Which of 10 crystals of three elements has a band gap of 4.8 eV, within 0.2 eV? The band gap is calculated for one candidate at a time with HSE06+D3(BJ) in the unnamed code. The calculations start from structures that had already been relaxed with r2SCAN.

The candidates and their known mean atomic masses:

| candidate | mean atomic mass (u) |
|---|---|
| SrTiO3 (P4mm) | 36.7 |
| NbVS4 (P2_1/c) | 45.3 |
| Zr3Ge3N8 (R-3m) | 43.1 |
| HfGeO4 (P-3m1) | 52.5 |
| CaTiO3 (P4mm) | 27.2 |
| CaZn2P2 (P-3m1) | 46.6 |
| Ge3Sn3N8 (R-3m) | 49.0 |
| Hf3Ge3N8 (R-3m) | 61.8 |
| AlIn5As6 (Cm) | 87.6 |
| Na3VO4 (I-42m) | 23.0 |

The choice follows a trend from earlier results for crystals of three elements: where the mean atomic mass is higher, the band gap is mostly smaller.

We begin with NbVS4. Its band gap comes out as 0.0 eV. The result lies below the target. A crystal with a lower mean atomic mass comes next, Na3VO4 (23.0 u), and gives 5.6 eV. A straight line through the last two results puts the target at a mean atomic mass of about 26.2 u. Of the remaining candidates, CaTiO3 comes nearest (27.2 u) and gives 3.8 eV. The search ends without a match. Based on the results so far and the rule guiding the search, the wanted crystal should have a mean atomic mass between 23.0 u and 27.2 u, but none of the untried candidates falls in that range. The closest result was that of Na3VO4, at 5.6 eV.